Tuning the mean nearest-neighbour distance of BN (P6_3/mmc) through the strain along [1-100] under uniaxial stress

In this example we search for a value of the strain along [1-100] under uniaxial stress. At that value, the mean nearest-neighbour distance of BN (P6_3/mmc) should be 1.4390 Å, give or take 0.0009 Å. We use LDA in CP2K for every run. Keep in mind that only a few settings are available. They are -1.5, 0, +1.5 and +3 %.

Let us start with +1.5 %. The result is 1.4420 Å.

The current value is too high. Here the physics helps, since stretching a crystal usually moves its atoms apart. The next setting is therefore -1.5 %. It gives 1.4224 Å.

The target lies between the results at -1.5 % and +1.5 %. So we try 0 %, which lies between them. It gives 1.4373 Å.

We are left with two neighbouring settings, 0 % and +1.5 %. Their results enclose the target, 1.4390 Å. Still, neither is close enough. The best we have is 0 %, which gives 1.4373 Å. A linear estimate puts the target at about +0.5 %.